Which of 16 crystals that contain indium has a Young's modulus of 52.3 GPa, within 7.0 GPa? We answer this by calculating candidates one by one with r2SCAN in the unnamed code.

Earlier calculations give the formation energy for every candidate, as listed in the following table.

```
candidate      structure  formation energy (eV/atom)
Al2GaIn3N6          P31m                     -0.5908
GaIn3Sb2As2         Fmm2                     -0.2908
AlGaIn2Se6         P-6m2                     -0.6129
Th2InH4           I4/mcm                     -0.5576
In2CuBiSe2         I-4m2                     -0.3223
Al2In2BiAs3           Pm                     -0.3461
GaIn2Sb2As          Imm2                     -0.2612
Sc3InO6               R3                     -3.3232
InP          zinc blende                     -0.3763
Sc4AlInN6           Cmmm                     -1.5903
In2AgBiSe2         I-4m2                     -0.3242
AlGaInP3          P6_3mc                     -0.5079
In2CuAu            P-3m1                     -0.1603
GaIn3SbP3            R3m                     -0.3041
Ti2InB          P6_3/mmc                     -0.4619
Sc2AlInO6             R3                     -3.1498
```

Since earlier results for crystals that contain indium show that a higher formation energy mostly goes with a lower Young's modulus, this trend serves as a guide in the search. Starting with Sc2AlInO6, we obtain 229.4 GPa. The value lies above the target, so the next candidate should have a higher formation energy. We choose Sc4AlInN6 (-1.5903 eV/atom) and obtain 367.1 GPa. Contrary to the rule of thumb, Sc4AlInN6 takes us further from the target. The formation energy alone does not decide the outcome. Since the result is too high, we move to In2CuAu, whose formation energy of -0.1603 eV/atom is higher. Its result is 49.8 GPa. This settles the question: In2CuAu gives 49.8 GPa, close enough to 52.3 GPa, after three runs.